### Screening crystals of two elements by density

We search 9 crystals of two elements for a density of 4.20 g/cm³, within 0.20 g/cm³, using PBE0 calculations in the unnamed code, one candidate after another. Below, the known mean atomic mass of each candidate is listed:

| candidate | mean atomic mass (u) |
|---|---|
| AlN (rock salt) | 20.5 |
| AlRh (CsCl type) | 64.9 |
| MgSe (wurtzite) | 51.6 |
| CdSe (NiAs type) | 95.7 |
| PbTe (rock salt) | 167.4 |
| MgTe (zinc blende) | 76.0 |
| TiSi (zinc blende) | 38.0 |
| PbS (rock salt) | 119.6 |
| PbSe (rock salt) | 143.1 |

Earlier results for crystals of two elements show that those with a higher mean atomic mass mostly have a higher density, and this guides the choice.

The search begins with PbSe, whose density is 8.07 g/cm³. The result is too high, so the search moves to a lower mean atomic mass. For AlRh, with 64.9 u, the value is 8.24 g/cm³. Contrary to the rule of thumb, the result for AlRh lies further from the target, which shows that mean atomic mass is not all that matters. We carry on. Since the result is too high, we pick a crystal with a lower mean atomic mass, namely AlN (20.5 u), and get 4.16 g/cm³. Since the result lies within the tolerance, the search is over and this crystal is the one sought.